**Looking through crystals of space group P4/mbm for a crystal of the right formation energy**

Here the search is over 12 crystals of space group P4/mbm for a formation energy of -2.52 eV/atom, allowing 0.10 eV/atom. The calculations are done one at a time with PBE+U in VASP.

Here is the mean atomic mass of every candidate, which is already available.

```
candidate   mean atomic mass (u)
EuHg2O2F2                     89
Rb2NaFeF5                     38
BaGd2PtO5                     81
K3MnF5                        30
GdIn2Cu9                      80
RbCrF4                        36
Eu2Zn2In                     110
Gd2Cu2Pb                     130
Eu2Tl10Os3                   195
Eu2Al10Os3                    76
Gd2InAg2                     129
Eu2Ga10Os3                   105
```

To choose the next candidate, it helps that for crystals of space group P4/mbm a higher mean atomic mass has mostly gone with a higher formation energy in earlier results.

I started with Eu2Zn2In, whose formation energy comes out as -0.29 eV/atom. Too high, so the next choice is K3MnF5, whose mean atomic mass is lower at 30 u. The result is -2.86 eV/atom. From a straight line through the two most recent results, the target should sit at a mean atomic mass of about 41 u. The best match left is Rb2NaFeF5 at 38 u, giving -2.66 eV/atom. That falls short, so the next candidate is Eu2Al10Os3, with a higher mean atomic mass of 76 u. Its result is -0.36 eV/atom. So the search stops here without a hit. From what we have computed and the rule we followed, the mean atomic mass of the wanted crystal should lie between 38 u and 76 u. None of the remaining untried candidates lies there, and the nearest value we found was -2.66 eV/atom, for Rb2NaFeF5.